For MgZnO2 (P3m1), we search for the share of Mg replaced by Cd that gives a band gap of 1.77 eV within 0.20 eV. The runs use HSE06 in VASP. Before these calculations, all structures had been relaxed with PBEsol. Calculations are available only at 0, 33.3, 66.7 and 100 %.

We start at 100 %. This gives 1.48 eV. The search began at an end of the available settings. That result falls short of the target. The next candidate is 66.7 %, on the only side left. It yields 2.24 eV. Between the neighbouring settings 66.7 % and 100 %, the result passes through the target of 1.77 eV. Neither setting is within the tolerance. The nearest result is 1.48 eV at 100 %. By linear interpolation, the target would be reached at about 87 %.